The task is to find the pressure at which Sr2NbInO6 (Fm-3m) has a density of 5.76 g/cm³, within 0.01 g/cm³. I use PET-OMat-S+D3(BJ) calculations in UPET for it. Keep in mind that the setup allows 0, 1.5, 3 and 4.5 GPa and nothing else.

The first run, at 0 GPa, gives 5.70 g/cm³. At this point the result is too low, and pressure raises the density. That points to 1.5 GPa, and the run there gives 5.76 g/cm³. It falls within the tolerance, which ends the search after two runs.